**Selecting from crystals that contain barium by band gap**

Among 12 crystals that contain barium, we seek one whose band gap is 1.62 eV, to within 0.20 eV. Runs in ABINIT with G0W0@PBE give the band gap candidate by candidate. The crystal structures come from an earlier relaxation with PBE.

The mean atomic mass of every candidate is already known:

| candidate | structure | mean atomic mass (u) |
|---|---|---|
| BaS | rock salt | 84.7 |
| BaSrCl4 | P4/mmm | 61.1 |
| BaS2 | C2/c | 67.2 |
| BaC2 | I4/mmm | 53.8 |
| CsBa2AsCl2 | P-6m2 | 92.2 |
| CsBa2PCl2 | P-6m2 | 84.9 |
| BaO | P6_3/mmc | 76.7 |
| BaSnO2 | P4mm | 72.0 |
| BaF2 | fluorite | 58.4 |
| Ba2NF | P-3m1 | 76.9 |
| BaO | rock salt | 76.7 |
| BaO | P4/nmm | 76.7 |

Earlier results on crystals that contain barium guide the selection. Where the mean atomic mass is higher, the band gap is mostly smaller.

For BaS, the first candidate, the calculation gives 3.56 eV.

Since the value is too high, we choose CsBa2AsCl2, whose mean atomic mass is higher at 92.2 u. Its result is 1.77 eV.

The value falls within the tolerance, which makes this the crystal the search looks for.